Which share of Ca replaced by Sr brings the mean nearest-neighbour distance of Ca3SbN (Pm-3m) to 2.61 Å, within 0.01 Å, was established by successive PBEsol calculations with Quantum ESPRESSO 7.5. Calculations are available only at 0, 33.3, 66.7 and 100 %, so the search is confined to these settings.

The value obtained at 33.3 %, the starting point, is 2.64 Å. This is too high, and a single run does not show in which direction to move, so a second calculation is made at 66.7 %. It gives 2.70 Å. Reversing direction, the calculation at 0 % gives 2.60 Å. With 2.60 Å at 0 %, the value agrees with the target of 2.61 Å, which completes the search.